**Finding the biaxial strain in the (0001) plane that gives Sn3SeS5 (P3m1) a wanted band gap**

For Sn3SeS5 (P3m1), we look for the biaxial strain in the (0001) plane that brings the band gap to 0.859 eV, within 0.010 eV. Each setting is calculated with r2SCAN+D3(BJ), using GPAW. These values rest on structures relaxed earlier with PBE+D3(BJ). Only the following settings can be run: -2.25, -1.5, -0.75 and 0 %.

Run 1 is at 0 %. It gives 1.081 eV. First run: extreme setting, value too high. Only the settings on one side remain, so -1.5 % comes next. Result: 0.942 eV. A linear estimate through the two latest runs points to about -2.40 %. Taking the nearest setting, -2.25 %, we obtain 0.863 eV. That is close enough to the target 0.859 eV, and the search ends after three runs.